Question: which of 12 crystals that contain indium has a mean nearest-neighbour distance of 2.64 Å, within 0.04 Å? Method: PBE in VASP, one candidate per run.

For all candidates, the mean atomic mass is known in advance. It is listed here.

\begin{tabular}{lr}
\hline
candidate & mean atomic mass (u) \\
\hline
InHO2 (Pmn2\_1) & 37 \\
InAgAu2Sn (P3m1) & 147 \\
Ga3InSb4 (P-43m) & 101 \\
InH3 (ReO3 type) & 29 \\
In4AuSb5 (R3m) & 127 \\
AlGaIn2Sb4 (Pm) & 102 \\
Sc2GaInN4 (P-42m) & 41 \\
Sc2Al2GaInN6 (Amm2) & 34 \\
AlGaIn2As4 (P-42m) & 78 \\
GaIn5P6 (P-4m2) & 69 \\
Zr2HfIn (Heusler) & 119 \\
AlIn3O6 (R32) & 47 \\
\hline
\end{tabular}

Earlier results for crystals that contain indium show that a higher mean atomic mass mostly goes with a larger mean nearest-neighbour distance. This guides the choice of candidates. AlGaIn2Sb4 is calculated first. It gives 2.74 Å. Too high. Ga3InSb4 is chosen next for its lower mean atomic mass of 101 u. The result is 2.73 Å. The result is above the target. The next candidate should have a lower mean atomic mass. AlGaIn2As4, at 78 u, gives 2.54 Å. Search closed without a match after three runs. The results so far and the search rule put the wanted mean atomic mass between 78 u and 101 u. No untried candidate has a mean atomic mass in that interval. The closest result was that of Ga3InSb4, at 2.73 Å.